There are 13 crystals that contain oxygen to choose from. We look for one with a mean nearest-neighbour distance of 2.125 Å, within 0.020 Å. The mean nearest-neighbour distance is calculated with SevenNet-l3i5+D3(BJ) in SevenNet, one candidate at a time.

For all candidates, the mean atomic mass is known in advance. It is listed below.

| candidate | mean atomic mass (u) |
|---|---|
| ZrGe3O8 (C222) | 36 |
| SnSiO4 (P-6m2) | 35 |
| NbInSi2O8 (I-4m2) | 33 |
| MgTiO3 (P4mm) | 24 |
| SiO2 (P6_422) | 20 |
| ScPb2SbO6 (Amm2) | 68 |
| LaMgAlO4 (Aem2) | 36 |
| La5ScO9 (R3) | 59 |
| Cs2CdSeSO6 (R3m) | 53 |
| ScAsO4 (I4_1/amd) | 31 |
| K2TaNbO6 (Fm-3m) | 45 |
| KAgO2 (P2_1/c) | 45 |
| LaBiTe2O (P4/nmm) | 124 |

Earlier data on crystals that contain oxygen help here. In these, the mean nearest-neighbour distance is mostly larger where the mean atomic mass is higher. This tells us which candidate to try.

Cs2CdSeSO6 is calculated first. Its mean nearest-neighbour distance is 1.981 Å. The result is below the target. The next candidate should have a higher mean atomic mass. We take ScPb2SbO6, whose mean atomic mass is 68 u. It gives 2.099 Å. We are below the target. Next is LaBiTe2O, with a higher mean atomic mass of 124 u. Its result is 2.734 Å. Look at the range of mean atomic mass that the search points to. It runs from 68 u to 124 u. This range follows from the results so far and from the rule that guided the search. None of the remaining candidates lies in it. Of all crystals tried in the three runs, ScPb2SbO6 came nearest, at 2.099 Å. So the search ends without finding the wanted crystal.